## Tuning the in-plane stress of Mn2Al (I4/mmm) by biaxial strain in the (110) plane

At what biaxial strain in the (110) plane is the in-plane stress of Mn2Al (I4/mmm) equal to -4.030 GPa, within 0.400 GPa? HSE06 calculations in the unnamed code give the answer. Runs are possible only at the following settings: -1, -0.5, +0.5 and +1 %.

The search starts at -0.5 %, with a result of -1.681 GPa. So far the result is too high. Because more stretching needs more tensile stress, the search moves to -1 %, which gives -3.880 GPa. That result is close enough to -4.030 GPa. The search stops after two runs.